### VClO (single layer): finding the biaxial strain in its plane that gives the wanted film height

For VClO (single layer), which biaxial strain in its plane gives a film height of 5.193 Å? A result within 0.010 Å counts. We find out with PET-OMat-S in UPET. The calculations can be done at 0, +1.2, +2.4 and +4.8 %. No other settings are available.

The first run, at 0 %, gives 5.322 Å. The first run sat at one end of the settings, and the value was too high. There is nowhere to go but the other way. So the next run uses +2.4 %, which gives 5.193 Å. Good, that is within the tolerance. No more runs are needed.